### The biaxial strain in the (0001) plane at which InSe (P-6m2) reaches a target minimum direct gap

This section records a search for the biaxial strain in the (0001) plane that brings the minimum direct gap of InSe (P-6m2) to 0.56 eV, with a tolerance of 0.03 eV. All runs use PBE+D3(BJ) in SIESTA 5.4.2. Calculations are available only at the following settings: -2, -1, 0 and +1 %.

The search begins at 0 %, which gives 0.35 eV. This is too low, and one run does not show which way to move, so a second run is made at −2 %. It gives 0.74 eV. Drawing a straight line through the last two results gives about −1.1 % for the target. The run is made at −1 %, the nearest available setting, and yields 0.55 eV. The result agrees with the target of 0.56 eV within the tolerance, so the search stops here.